## Screening crystals that contain magnesium for a target Debye temperature

The search covers 11 crystals that contain magnesium for a Debye temperature of 236 K, within 10 K. Each candidate is run separately with HSE06 in the unnamed code.

From earlier calculations, the candidates have the following volumes per atom:

```
candidate      structure  volume per atom (Å³)
MgZnS2              P3m1                  21.3
BaMgSi3            I-4m2                  22.3
Mg2GaAgSe4         I-42m                  25.8
MgCdS2             P-4m2                  24.0
Mg2Cd3Se5          I-4m2                  27.9
Mg2Cd3Te5          I-4m2                  34.7
Mg2Cd3S5           I-4m2                  24.3
MgTe                 R3m                  33.8
MgZnSi2Sb2As2         C2                  25.6
MgAs2O6             C2/m                  12.6
Mg2Sc6N            Fm-3m                  21.2
```

The choice is guided by earlier results for crystals that contain magnesium: a larger volume per atom has mostly come with a lower Debye temperature. The first candidate, Mg2Cd3Se5, gives 210 K. To go up, the next choice is Mg2GaAgSe4, whose volume per atom of 25.8 Å³ is smaller. It gives 230 K. The result meets the target of 236 K, which ends the search with this crystal.